The question for CuO (P4_2/mmc) is this: at which thickness of a film with (101) faces does its mean nearest-neighbour distance come to 1.8755 Å, within 0.0030 Å? Calculations with PBE in the unnamed plane-wave code will tell us. The only settings at which we can run the calculation are 5.1, 7.7, 10.2 and 12.8 Å.

We begin at 5.1 Å, where the calculation yields 1.8564 Å.

The first run was made at one end of the range of settings, and its value came out too low. Only settings on one side of it are left to try, so we turn next to 7.7 Å, which gives 1.8770 Å.

At 7.7 Å we have 1.8770 Å, close enough to 1.8755 Å, and the search is complete after two runs.